Adjusting strain along [001] under uniaxial stress to reach a target volume per atom in Ta3W3N4 (P4mm)

A series of r2SCAN calculations in VASP 6.6.1 was undertaken to establish the strain along [001] under uniaxial stress at which the volume per atom of Ta3W3N4 (P4mm) lies within 0.008 Å³ of 11.737 Å³. The runs are restricted to 0, +0.75, +1.5 and +2.25 %, and no other settings are available.

The initial run was made at 0 % and produced 11.690 Å³. Because stretching a crystal usually gives it more volume, a value that is too low indicates which side of the range to pursue. The run at +1.5 % was chosen on that basis and yields 11.789 Å³.

A linear estimate from the last two results places the target at about +0.71 %. The run was made at +0.75 %, the closest setting available, and yielded 11.739 Å³. This lies within the tolerance of the target, and the search is concluded after three runs.